This page records a search among 9 sulfur-doped crystals for a change in volume per atom of 1.37 % (tolerance 0.20 %). Each candidate was calculated individually with PBE as implemented in VASP 6.6.1.

The table below gives, for each candidate, the distance to the site's neighbours obtained in earlier calculations.

| candidate | crystal structure | defect | mean distance to neighbours (Å) |
|---|---|---|---|
| TaW2N3 | P-6m2 | S-doped, cell of 24 atoms | 2.365 |
| La3GaBr3 | Pm-3m | S-doped, cell of 28 atoms | 2.895 |
| Ta3NbO10 | Cm | S-doped, cell of 28 atoms | 2.431 |
| InP | zinc blende | S-doped, cell of 32 atoms | 2.672 |
| Ga3In3As2P4 | P3m1 | S-doped, cell of 36 atoms | 2.630 |
| BaSi6N8 | Imm2 | S-doped, cell of 30 atoms | 2.122 |
| Hf5C2N3 | C2/m | S-doped, cell of 30 atoms | 2.474 |
| Zr2CN | P4/mmm | S-doped, cell of 32 atoms | 2.503 |
| Cd5Te4Se | Cm | S-doped, cell of 30 atoms | 2.613 |

Within sulfur-doped crystals, the distance to the site's neighbours and the change in volume per atom have mostly moved in opposite directions in earlier results, those with a larger distance to the site's neighbours having a smaller change in volume per atom. The next candidate is chosen accordingly. Starting with S-doped Zr2CN, the result is 2.83 %. The next candidate is S-doped InP, selected for its larger distance to the site's neighbours of 2.672 Å, since the previous value was too high. Its result is 1.24 %. This crystal meets the target within the tolerance and is the one sought.